**Strain along [100] under uniaxial stress as a control parameter for the Fermi velocity of FeNiPdPt (P2/m)**

Calculations with PBE in SIESTA are used to find the strain along [100] under uniaxial stress at which the Fermi velocity of FeNiPdPt (P2/m) is 2.901 ×10⁵ m/s, within 0.005 ×10⁵ m/s. Within the present scheme, calculations are possible exclusively at 0, +1.5, +3 and +4.5 %.

Starting at 0 %, the calculation returns 2.814 ×10⁵ m/s.

The search began at an extreme of the available settings. The value obtained there was too low, which leaves only settings on one side. Of these, +3 % is taken next and gives 2.903 ×10⁵ m/s. The result is within the tolerance, so the search is complete after two runs.